**Looking for a target minimum direct gap among crystals with the rock-salt structure**

Using rVV10 in the unnamed code, we calculate the minimum direct gap of 10 crystals with the rock-salt structure one by one until one comes within 0.200 eV of 5.691 eV.

The table below lists the mean nearest-neighbour distance for each candidate, as found in earlier calculations.

```
candidate  mean nearest-neighbour distance (Å)
PbSe                                      3.12
GeTe                                      3.05
CsF                                       2.99
PbTe                                      3.30
InF                                       2.76
MgO                                       2.13
TlF                                       2.80
CaO                                       2.41
BN                                        1.76
PbS                                       3.02
```

Earlier results for crystals with the rock-salt structure show that those with a larger mean nearest-neighbour distance mostly have a smaller minimum direct gap. We use that to pick the next candidate.

Starting with CaO, we get 3.968 eV.

That is too low, so we pick a crystal with a smaller mean nearest-neighbour distance next: MgO, whose mean nearest-neighbour distance is 2.13 Å. It gives 4.467 eV.

The result is below the target, so we move to a smaller mean nearest-neighbour distance and try BN, at 1.76 Å. It gives 5.695 eV.

This crystal meets the target of 5.691 eV within the tolerance, and the search ends.